The pressure at which WMoSe2S2 (R3m) reaches a target density

The aim is to find the pressure that brings the density of WMoSe2S2 (R3m) to 7.52 g/cm³ within 0.03 g/cm³. We calculate this with CHGNet 0.3.0+D3(BJ) in the chgnet package. We compute this quantity only at 0, 1, 2 and 3 GPa.

Starting at 0 GPa, we obtain a value of 7.46 g/cm³.

Because pressure raises the density and the present value is too low, we choose 2 GPa as the next setting. It gives 7.71 g/cm³.

The runs at 0 GPa and 2 GPa enclose the target. A run at 1 GPa, in between, gives 7.59 g/cm³.

The neighbouring settings 0 GPa and 1 GPa bracket the target of 7.52 g/cm³, yet both results lie outside the tolerance. Setting 0 GPa comes closest at 7.46 g/cm³. Linear interpolation between the two places the target near 0.5 GPa.

The table below lists all runs described above in the order in which we performed them.

| pressure (GPa) | density (g/cm³) |
|---|---|
| 0 | 7.46 |
| 2 | 7.71 |
| 1 | 7.59 |